**Searching crystals of space group R3 for a crystal with the wanted band gap**

The question is which of 14 crystals of space group R3 has a band gap of 1.738 eV, within 0.200 eV. I calculate the band gap with TPSS in VASP, one candidate at a time. These values use structures that I first relax with PBEsol. Each candidate's mean atomic mass, already known beforehand, is in the table below.

| candidate | mean atomic mass (u) |
|---|---|
| Si7Sn | 39.41 |
| AlGaIn2Se6 | 80.02 |
| SrSiSb | 79.16 |
| Si3Pb3N8 | 58.42 |
| BaTiFe2O6 | 39.29 |
| LiNb2HO6 | 28.98 |
| ScAl3O6 | 22.19 |
| Fe3RuC4 | 39.58 |
| TaNbAg2O6 | 58.56 |
| FeCo3Si4 | 43.12 |
| YAl3O6 | 26.58 |
| MgCdGeSnO6 | 42.40 |
| Sc2AlGaS6 | 37.90 |
| Li2TaVO6 | 34.18 |

I let earlier results for crystals of space group R3 guide the choice. In those, the band gap is mostly smaller where the mean atomic mass is higher. First comes ScAl3O6. Its band gap is 5.372 eV. Too high, so I move to a higher mean atomic mass. Si3Pb3N8 has 58.42 u and comes out at 0.305 eV. A straight line through the last two results puts the target at a mean atomic mass of about 48.17 u. Of the crystals left, FeCo3Si4 comes nearest (43.12 u), and it gives 0.000 eV. The value for FeCo3Si4 moves away from the target, which shows that the mean atomic mass is not the whole story. Since the result lies below the target, I pick YAl3O6, whose mean atomic mass is lower at 26.58 u. It gives 5.196 eV. From the last two results, a straight line gives about 37.59 u for the mean atomic mass. I take Sc2AlGaS6 (37.90 u), the nearest candidate left, and get 1.655 eV. It falls within the tolerance, so this crystal is the one, found after five runs.